Adjusting pressure to reach a specified lattice parameter c in TaSbP2I2 (P-6m2)

The aim is to find the pressure at which TaSbP2I2 (P-6m2) has a lattice parameter c of 12.3127 Å, within 0.0100 Å. Each run is an LDA calculation in SIESTA 5.4.2. Only the settings 0, 0.5, 1, 1.5 and 2 GPa are available for runs.

A first calculation at 0.5 GPa yields 12.3887 Å. Pressure usually shortens the lattice parameters. With the value too high, 1 GPa is the next setting, and it yields 12.3140 Å. That meets the target of 12.3127 Å. Search complete.